Problem: find one of 12 films that contain gallium with an ionisation energy of 4.42 eV, allowing 0.09 eV. Calculations use PBEsol in the unnamed plane-wave code, one candidate at a time.

Values of band gap for the candidates, known from earlier calculations, are given in the table.

| candidate | crystal structure | film | band gap (eV) |
|---|---|---|---|
| GaCuO2(100) | Pna2_1 | 13.3 Å | 0.196 |
| YGaO3(001) | C2/m | 18.1 Å | 1.670 |
| Sc2GaN3(100) | Cmc2_1 | 10.7 Å | 1.056 |
| Ga2HgSe2(010) | C2/m | 3.7 Å | 1.267 |
| GaInBiAs(11-20) | R3m | 8.8 Å | 0.559 |
| Ga5Sb3As2(100) | Imm2 | 4.2 Å | 1.103 |
| GaAlAs2(11-20) | R3m | 6.0 Å | 0.191 |
| TaGaO4(010) | P2/c | 16.7 Å | 3.287 |
| Al4GaSbAs4(11-20) | R3m | 4.1 Å | 1.664 |
| AlGa4P2N3(11-20) | R3m | 5.1 Å | 0.870 |
| Ga2InP3(10-10) | P6_3mc | 6.8 Å | 1.115 |
| AlGaIn2As4(010) | Cm | 8.3 Å | 1.041 |

For films that contain gallium, earlier results indicate that the ionisation energy is mostly higher where the band gap is larger. The choice of candidates follows this trend.

A first calculation, for TaGaO4(010), yields an ionisation energy of 7.60 eV. The value exceeds the target, so the choice moves to a smaller band gap. AlGaIn2As4(010) (1.041 eV) gives 5.06 eV. Linear estimate from the last two points: a band gap of about 0.475 eV. The closest remaining candidate is GaInBiAs(11-20), at 0.559 eV, which gives 4.44 eV. This is the required crystal. The search took three runs.